### Screening crystals that contain niobium by elastic constant C11

The task is to find which of 14 crystals that contain niobium has an elastic constant C11 of 442.83 GPa, within 10.00 GPa. We calculate the elastic constant C11 for one candidate at a time with PET-OMAD-S in UPET.

From earlier calculations we already know the formation energy of every candidate. The values are collected here:

| candidate | structure | formation energy (eV/atom) |
|---|---|---|
| ZrNbC | R3m | -0.5837 |
| Nb3W | R-3m | -0.0053 |
| ZrNbC2 | P4/mmm | -0.8085 |
| Zr2HfNbN4 | P-6m2 | -1.7816 |
| Ti3NbGe2 | I4mm | -0.6284 |
| NbVN2 | P3m1 | -0.9276 |
| Nb2Mo | CdI2 type | -0.0625 |
| NbRe2 | CdI2 type | -0.0314 |
| TaNbVC2 | R3m | -0.5711 |
| NbVSi | P3m1 | 0.0343 |
| Ta4NbVN6 | P-6 | -1.2652 |
| Ta3Nb2C5 | R3m | -0.0885 |
| Nb3CN | R3m | -0.8318 |
| NbGe2 | P6_222 | -0.4517 |

Within crystals that contain niobium, earlier results link the two properties. Crystals with a higher formation energy mostly have a lower elastic constant C11, and we pick the next candidate with this in mind.

The first candidate is NbVN2, and its elastic constant C11 comes out as 249.98 GPa.

To bring the result up, we choose Zr2HfNbN4, whose formation energy of -1.7816 eV/atom is lower. Its result is 446.35 GPa.

This crystal meets the target of 442.83 GPa within the tolerance, so we stop after two runs.